At which pressure does the volume per atom of SrLi2SnS4 (I-42m) come to 21.15 Å³, within 0.08 Å³? Calculations with PET-OMat-S in UPET are used to answer this. Runs can be performed at 0, 1, 2 and 3 GPa, and at no other setting.

A first calculation at 2 GPa gives 21.65 Å³.

It is known that pressure lowers the volume per atom. As the value was too high, the search moved to 3 GPa, and the result was 21.19 Å³. The deviation from the target is within the tolerance. The search therefore ends.